### Reaching a wanted density in GaNi2Cu2Ag3 (Pmmm) by adjusting the biaxial strain in the (001) plane

For GaNi2Cu2Ag3 (Pmmm), we look for the biaxial strain in the (001) plane that brings the density to 9.37 g/cm³, allowing a deviation of 0.01 g/cm³, and we do so by running PBE calculations in VASP. In answering this, we are restricted to the settings at which a run can be made, namely -3, -2, -1 and 0 %.

At 0 %, the first calculation gives a value of 9.34 g/cm³. To correct a value that is too low, we use the fact that stretching a crystal usually lowers its density. It points to -2 % as the next setting, for which we find 9.43 g/cm³. By a linear estimate from the last two runs, the target should lie at about -0.7 %. The run at -1 %, the nearest setting available, gives 9.38 g/cm³. This meets the target of 9.37 g/cm³ within the tolerance, which brings the search to an end.